Question: what biaxial strain in the (0001) plane gives CsGeBr3 (R3m) a density of 3.87 g/cm³, within 0.01 g/cm³? The runs below use PBE as implemented in VASP 6.6.1. The settings I can compute are limited to -2, -1, 0, +1 and +2 %.

Run one, at 0 %: 3.81 g/cm³.

The value so far is too low. Since stretching a crystal usually lowers its density, I moved to −1 %, which gives 3.84 g/cm³.

The linear estimate from the last two runs is about −2.0 %. I run the closest setting, −2 %, and get 3.86 g/cm³.

This meets the target within the tolerance, which ends the search after three runs.

Below are the runs described above, listed from first to last.

| strain (%) | density (g/cm³) |
|---|---|
| 0 | 3.81 |
| −1 | 3.84 |
| −2 | 3.86 |